### The search for a given maximum zone-centre phonon frequency without LO shift among crystals of space group Cm

This section searches 12 crystals of space group Cm for one whose maximum zone-centre phonon frequency without LO shift equals 509 cm⁻¹, allowing a deviation of 20 cm⁻¹. Each candidate is calculated separately in UPET 0.3.1 with PET-OMat-S. The following table lists the mean nearest-neighbour distance of the candidates, taken from earlier calculations.

| candidate | mean nearest-neighbour distance (Å) |
|---|---|
| Si2GeSnC2 | 2.0308 |
| Al2Ga3Sb3P2 | 2.4870 |
| ZnCdHgS3 | 2.4355 |
| GePb2C | 2.4340 |
| Al5GaSb3P3 | 2.4670 |
| ZnCd2HgSe4 | 2.5897 |
| Al8GaInAs10 | 2.4868 |
| ZrSi5SnC5 | 1.9246 |
| GeSnPb3 | 2.8034 |
| Si5Ge4C5 | 1.9230 |
| CoNi7SiGe7 | 2.3442 |
| Y3Sc4N7 | 2.2792 |

In selecting candidates, use is made of the observation, based on earlier results for crystals of space group Cm, that a larger mean nearest-neighbour distance is mostly associated with a lower maximum zone-centre phonon frequency without LO shift.

1. The first candidate is GeSnPb3, with a maximum zone-centre phonon frequency without LO shift of 211 cm⁻¹.
2. Since the result falls short of the target, the next candidate is chosen with a smaller mean nearest-neighbour distance. This is GePb2C, with a mean nearest-neighbour distance of 2.4340 Å, and its calculation yields 506 cm⁻¹.

The result matches the target of 509 cm⁻¹ within the tolerance, so this crystal is identified as the one sought.